# Reaching a target band gap in InS (single layer) by varying the strain along the line at right angles to a shortest lattice vector under uniaxial stress

We want the strain along the line at right angles to a shortest lattice vector under uniaxial stress at which InS (single layer) has a band gap of 2.295 eV. A deviation of up to 0.010 eV is acceptable. The calculations use HSE06@PBE in GPAW 26.7.0. Before these calculations, all structures had been relaxed with PBE. Runs are available only at -1.5, -0.75, 0, +0.75 and +1.5 %.

At 0 %, the first run yields 2.412 eV. Too high so far. We cannot yet tell which way to move. The second run, at +1.5 %, yields 2.299 eV. This meets the target within the tolerance. The search took two runs.